**Looking through crystals of space group Immm that contain nitrogen for a given transverse speed of sound**

Among 13 crystals of space group Immm that contain nitrogen, which one has a transverse speed of sound of 3.769 km/s to within 0.100 km/s? We calculate the transverse speed of sound with PET-OMAD-S in UPET 0.3.1, taking one candidate at a time. As a guide, the following table lists the known mean atomic mass of each candidate.

```
candidate	mean atomic mass (u)
YGa2N3	45.1
Ti2Nb3CN4	44.2
ZrHf4N5	87.5
Hf2Ti5N7	49.6
Sc5In2N7	39.5
Sc4AlN5	27.7
ScHf2N3	74.0
Sc3In2N5	43.5
Ti3CN2	30.6
ScTi2N3	30.5
YIn2N3	60.1
La3Mo2N3O4	59.6
Zr2HfN3	67.2
```

We know from earlier results that, within crystals of space group Immm that contain nitrogen, a higher mean atomic mass usually comes with a lower transverse speed of sound, and we let this guide the choice.

For ScTi2N3, the first candidate, the calculation yields 5.786 km/s.

We are above the target, so a crystal with a higher mean atomic mass comes next. For Zr2HfN3, with 67.2 u, the value is 3.824 km/s.

The value for Zr2HfN3, 3.824 km/s, meets the target of 3.769 km/s. In total, two runs were needed.